## Al2CuAuSe4 (I-4) and its minimum direct gap: a scan of pressure

At which pressure does the minimum direct gap of Al2CuAuSe4 (I-4) come to 1.90 eV, within 0.01 eV? Calculations with HSEsol, run in VASP, are used to find out. Before these calculations, the structures had been relaxed using HSE06. The settings open to calculation are limited to 0, 1, 2 and 4 GPa.

At 1 GPa, the first calculation gives 1.73 eV.

Too low, but with only one point the direction is unclear. A second run at 0 GPa gives 1.67 eV.

On a linear estimate from the two latest runs, the target lies near 3.8 GPa. The nearest setting is 4 GPa, giving 1.90 eV.

As this is within the tolerance around the target, the search ends.